Among 11 crystals of space group Cm, I search for a minimum direct gap of 1.101 eV within 0.100 eV, using r2SCAN in VASP for one candidate after another. All structures come from an earlier relaxation with PBE. The mean atomic mass of each candidate is already known and is listed below.

| candidate | mean atomic mass (u) |
|---|---|
| Al5GaSb6 | 78 |
| GeSn2Te2Se | 107 |
| Hf3GeO8 | 61 |
| ScAlIn4N6 | 51 |
| In6AsP5 | 77 |
| ZrHf3O8 | 63 |
| AlGa2SbAs2 | 73 |
| AlGa3S6 | 43 |
| Y2ScAlO6 | 35 |
| CsAgH4SO5 | 30 |
| AlGa4N5 | 38 |

Earlier results for crystals of space group Cm show that those with a higher mean atomic mass mostly have a smaller minimum direct gap. I used this to choose among the candidates.

1. My first calculation is for AlGa3S6 and gives 1.629 eV.
2. To bring the value down, I pick ScAlIn4N6, with a higher mean atomic mass (51 u), and get 1.169 eV.

After two runs, ScAlIn4N6 reaches the target with 1.169 eV.